This part of the report searches for the pressure that gives LiBr (rock salt) a lattice parameter a of 5.4243 Å, within 0.0040 Å, based on calculations with r2SCAN in VASP 6.6.1. Only the settings 0, 0.5, 1 and 1.5 GPa were available for the runs.

A first run was made at 0 GPa and gave 5.4569 Å.

Physics gives a clear hint here: pressure usually shortens the lattice parameters. With the value too high, the next setting to try was 0.5 GPa, and it produced 5.4256 Å.

This meets the target of 5.4243 Å within the tolerance, which brought the search to an end.